## Selecting from crystals of space group R3m by elastic constant C44

Which of 11 crystals of space group R3m has an elastic constant C44 of 36 GPa, within 3 GPa? To answer this, we calculate the elastic constant C44 with PET-OMat-S in UPET, one candidate at a time.

We begin with what is already known. Earlier calculations provide the mean nearest-neighbour distance for every candidate, and these values are collected here.

| candidate | mean nearest-neighbour distance (Å) |
|---|---|
| Mn2TeS | 2.499 |
| Si2Ge7Sn | 2.478 |
| Al4Ga3Sb5As2 | 2.611 |
| Mn2NiAuPb2 | 2.617 |
| ScIn3Pt2 | 2.759 |
| Hf2NiPtSn2 | 2.666 |
| LiFe3Co3Si2Ge2 | 2.383 |
| NaSbSeS | 2.855 |
| Mn2CoAgSb2 | 2.546 |
| VAlSiC | 2.167 |
| Hf6TaC4N3 | 2.267 |

The choice is guided by earlier results for crystals of space group R3m. In these, a larger mean nearest-neighbour distance mostly comes with a lower elastic constant C44.

1. The first candidate is Al4Ga3Sb5As2, with an elastic constant C44 of 26 GPa.
2. Below the target: a smaller mean nearest-neighbour distance is needed, and Mn2TeS, at 2.499 Å, gives 4 GPa.
3. With Mn2TeS, the value moved away from the target rather than towards it. The mean nearest-neighbour distance alone does not decide the outcome, so the search goes on. As the value falls short of the target, a crystal with a smaller mean nearest-neighbour distance is chosen next. This is LiFe3Co3Si2Ge2, at 2.383 Å, and the result is 57 GPa.
4. Joining the last two results with a straight line points to a mean nearest-neighbour distance near 2.429 Å. The closest remaining candidate is Si2Ge7Sn, at 2.478 Å, which yields 35 GPa.

This matches the target within the tolerance, so this crystal is the one we were looking for.